**Searching among crystals of space group Pmn2_1 for a crystal with a prescribed longitudinal speed of sound**

We search 13 crystals of space group Pmn2_1 for a crystal with a longitudinal speed of sound of 3.459 km/s, accepting deviations up to 0.200 km/s. Each candidate is calculated separately with PBEsol in the unnamed code.

The table below gives, for each candidate, the volume per atom obtained in earlier calculations.

<table>
<tr><th>candidate</th><th>volume per atom (Å³)</th></tr>
<tr><td>VSnO4</td><td>12.1</td></tr>
<tr><td>LuTaO4</td><td>21.0</td></tr>
<tr><td>ZrHfN</td><td>15.4</td></tr>
<tr><td>MgBi2O6</td><td>13.4</td></tr>
<tr><td>CsRbPb2I6</td><td>42.8</td></tr>
<tr><td>TiWN</td><td>11.8</td></tr>
<tr><td>CaPbH4</td><td>12.4</td></tr>
<tr><td>TiWO5</td><td>13.1</td></tr>
<tr><td>In2TeS</td><td>27.4</td></tr>
<tr><td>VWO4</td><td>11.2</td></tr>
<tr><td>ZnHgSe2</td><td>25.3</td></tr>
<tr><td>SiCN2</td><td>8.9</td></tr>
<tr><td>Al2PN</td><td>14.6</td></tr>
</table>

Among crystals of space group Pmn2_1, a larger volume per atom has in earlier results mostly gone together with a lower longitudinal speed of sound. The search uses this to decide which candidate to try.

For SiCN2, with which the search opens, the result is 11.098 km/s. This is too high, so the next candidate should have a larger volume per atom. We choose CsRbPb2I6, whose volume per atom is 42.8 Å³, and obtain 2.012 km/s. Since the result lies below the target, we turn to a crystal with a smaller volume per atom, namely In2TeS at 27.4 Å³. It gives 2.965 km/s. By a straight line through the last two results, the target lies near a volume per atom of 19.4 Å³. LuTaO4 comes closest among the rest (21.0 Å³) and gives 4.972 km/s. The straight line through the last two results hits the target near 25.8 Å³ in volume per atom. Of the crystals left, ZnHgSe2 is nearest, with 25.3 Å³. It comes out at 3.458 km/s. That agrees with the target of 3.459 km/s closely enough, so this is the crystal in question, and the search stops.